### Searching crystals of space group I-4 that contain sulfur for a chosen band gap

Our target is a band gap of 4.79 eV, with a tolerance of 0.08 eV, somewhere among 8 crystals of space group I-4 that contain sulfur. We calculate the candidates one by one with GLLB-SC in GPAW. Before these calculations, the structures had been relaxed with r2SCAN. The table below lists the mean atomic mass of each candidate, which is already known.

| candidate | mean atomic mass (u) |
|---|---|
| In2CdS4 | 67.18 |
| Ga2HgS4 | 66.90 |
| GeSnS4 | 53.26 |
| Al2CdS4 | 42.09 |
| ZnGa2S4 | 47.58 |
| InPS4 | 45.67 |
| TiSnS4 | 49.14 |
| ZnAlGaS4 | 41.48 |

The search is guided by a trend seen in earlier results for crystals of space group I-4 that contain sulfur. Those with a higher mean atomic mass mostly have a smaller band gap. The search begins with TiSnS4, whose band gap is 2.07 eV. The target lies above this result, so the search continues with ZnAlGaS4, which has a lower mean atomic mass of 41.48 u. It yields 4.83 eV. Since this matches 4.79 eV within the tolerance, the search ends with this crystal.